Finding the share of Se replaced by Te that gave VSbSe4 (single layer) a set lattice parameter b

Goal: a lattice parameter b of 6.949 Å (within 0.030 Å) for VSbSe4 (single layer), to be reached by adjusting the share of Se replaced by Te. All runs used PBEsol in VASP 6.6.1. The runs were limited to 0, 25, 50, 75 and 100 %. No other settings were possible.

Run 1 was made at 25 % and gave 6.864 Å.

Too low. With only one point the direction was not known, so a second run followed at 0 %, giving 6.635 Å.

The last step went the wrong way, so the next run was at 75 %, on the other side. It gave 7.128 Å.

The last two results, joined by a straight line, put the target near 48 %. The next run was at 50 %, the closest available, and gave 6.963 Å.

This result was close enough to the target of 6.949 Å, within the tolerance, and the search was finished.

Each run described above is listed here in the order it was done.

| share replaced (%) | b (Å) |
|---|---|
| 25 | 6.864 |
| 0 | 6.635 |
| 75 | 7.128 |
| 50 | 6.963 |